### Which of the crystals of space group P-3m1 has the desired minimum direct gap?

The aim was to find, among 12 crystals of space group P-3m1, a crystal whose minimum direct gap is 1.337 eV to within 0.200 eV. Each candidate was calculated separately using r2SCAN+rVV10 in VASP. Before these calculations, the structures were relaxed with a different method, rev-vdW-DF2.

Each candidate's mean atomic mass, which was available beforehand, is given below.

| candidate | mean atomic mass (u) |
|---|---|
| Y2Ge2Te5 | 106.79 |
| MgGa2H8 | 15.62 |
| HfSnS4 | 70.91 |
| TiSnS4 | 49.14 |
| In2Ge2O5 | 50.54 |
| MgB2H8 | 4.91 |
| Lu2Ge2O5 | 63.91 |
| Sc2Ge2S5 | 43.94 |
| ZrSnS4 | 56.36 |
| BSbN2 | 40.15 |
| PtSn2Se2S4 | 79.85 |
| Cd2Bi2Se5 | 115.29 |

The choice of the next candidate is guided by earlier results for crystals of space group P-3m1, in which a higher mean atomic mass mostly coincided with a smaller minimum direct gap.

1. For the first candidate, MgGa2H8, the minimum direct gap comes out as 4.625 eV.
2. The value is too high. Moving to a higher mean atomic mass, the next candidate was PtSn2Se2S4, with 79.85 u, and it gave 1.440 eV.

This is the crystal in question, and the search ends after two runs.